Volume per atom of FeC5O5 (C2/c) as a function of pressure

Which pressure gives FeC5O5 (C2/c) a volume per atom of 13.2 Å³, to within 0.1 Å³? Calculations with PET-MAD-S 1.6+D3(BJ) in UPET 0.3.1 are used to find out. Consider only 0, 1, 2 and 3 GPa, since runs at any other setting are not possible here.

Start with 0 GPa. The result is 15.0 Å³.

The current result is too high. It is known that pressure lowers the volume per atom. The search therefore moves to 2 GPa, which gives 13.2 Å³. The value 13.2 Å³ at 2 GPa satisfies the condition. The search ends after two runs.